The biaxial strain in the (100) plane at which MgZnH4O4 (P2/m) has a mean nearest-neighbour distance of 1.195 Å (tolerance 0.001 Å) is determined from a series of PBE+D3(BJ) calculations with VASP. Calculations are available only at -2.4, -1.2, 0, +1.2 and +2.4 %.

At 0 %, the calculation yields 1.200 Å. It is known that stretching a crystal usually moves its atoms apart. As the value so far is too high, the search continued with -1.2 %. The result was 1.197 Å. A straight line through the last two runs reaches the target at about -2.0 %. The nearest available setting is -2.4 %, which gives 1.195 Å. The deviation from the target 1.195 Å is within the tolerance, so the search stops here.